For WSiGe (Cm), the strain along [010] under uniaxial stress is to be found at which the mean nearest-neighbour distance equals 2.6265 Å within 0.0007 Å. To this end, a series of calculations is performed in SevenNet with SevenNet-0. Runs were possible at 0, +1, +2 and +3 % only, and the discussion below is confined to these settings.

The first calculation, at 0 %, gives 2.6287 Å. With the initial run placed at the end of the range and its result lying above the target, every remaining candidate setting lies on a single side. Of these, +2 % is taken next, and it gives 2.6194 Å. The target therefore lies between the results at 0 % and +2 %, so the next calculation is made at +1 %, between these two settings. It gives 2.6269 Å. This is sufficiently close to the target value of 2.6265 Å, and the search ends here.